Using optB88-vdW in VASP 6.6.1, we calculated the degree of spin polarisation near the Fermi level of one candidate at a time, looking among 8 crystals of space group P-6m2 for a value of 24.2 % within 0.9 %. Before these calculations, the crystal structures had been relaxed with PBE+D3(BJ).

The table below listed the candidates with their mean atomic mass, which was known before the search began.

```
candidate  mean atomic mass (u)
VMoS4                      45.9
VFeSe2S2                   54.8
VWSe2S2                    76.1
VPSe4                      66.3
ReWSe2S2                   98.7
VAsSe4                     73.6
VGaSe2S2                   57.1
VBiSe4                     96.0
```

Earlier data on crystals of space group P-6m2 showed a higher mean atomic mass mostly paired with a lower degree of spin polarisation near the Fermi level. The next candidate was chosen with this in mind. The search started with VMoS4. Its degree of spin polarisation near the Fermi level was 37.3 %. The last value exceeded the target, so VPSe4, with its higher mean atomic mass of 66.3 u, was calculated next, giving 18.3 %. From the last two results, a linear estimate gave a mean atomic mass of about 60.0 u. Of those not yet calculated, VGaSe2S2 was nearest at 57.1 u. It gave 35.9 %. The search was closed after three runs. Based on what had been computed and on the rule that steered the choice of candidates, a mean atomic mass between 57.1 u and 66.3 u was expected for the wanted crystal. No untried candidate fell between those bounds. The result nearest to the goal was 18.3 %, obtained for VPSe4.